### Search over biaxial strain in the (0001) plane for a target density of TiAsCl (P3m1)

Calculations with PBE+D3(BJ) in VASP were used to find the biaxial strain in the (0001) plane giving TiAsCl (P3m1) a density of 4.23 g/cm³, within 0.01 g/cm³. Only the settings 0, +1, +2 and +3 % were available for the runs.

The search began at 0 %, which gave 4.29 g/cm³.

The result up to this point was too high, and stretching a crystal usually lowers its density. The search therefore went on with +1 %, which gave 4.23 g/cm³.

Target met: 4.23 g/cm³ at +1 %, after two runs.